We looked for the strain along [001] under uniaxial stress that brings the volume per atom of Pb4Se3S (I4/mmm) to 28.129 Å³ (tolerance 0.030 Å³), calculating with PBEsol in VASP. Calculations can only be run at the following settings: 0, +0.75, +1.5 and +2.25 %.

Starting at 0 %, we obtain 27.768 Å³. The current value is too low. As stretching a crystal usually gives it more volume, +1.5 % is the sensible next step, and it gives 28.111 Å³. That falls within the tolerance, which ends the search after two runs.